A search over biaxial strain in the (001) plane for a given mean nearest-neighbour distance in Si3GeC2 (Cm)

The aim here is a mean nearest-neighbour distance of 1.978 Å for Si3GeC2 (Cm), accurate to 0.001 Å, and the setting to vary is the biaxial strain in the (001) plane. All runs use PET-MAD-S 1.6 in UPET. We should keep in mind that runs can only be made at the following settings: -0.75, 0, +0.75 and +1.5 %.

We begin at 0 % and obtain 1.974 Å. The value so far is too low. Since stretching a crystal usually moves its atoms apart, the next setting should lie on the side this indicates, and so we take +1.5 %, which gives 1.983 Å. From a linear estimate based on the last two runs, the target should lie near +0.67 %. The run at +0.75 %, as close as the settings allow, gives 1.978 Å. With this the target of 1.978 Å is reached within the tolerance, and the search ends after three runs.

For reference, all of these runs are collected here in the order they were carried out.

```
strain (%),mean nearest-neighbour distance (Å)
0,1.974
1.5,1.983
0.75,1.978
```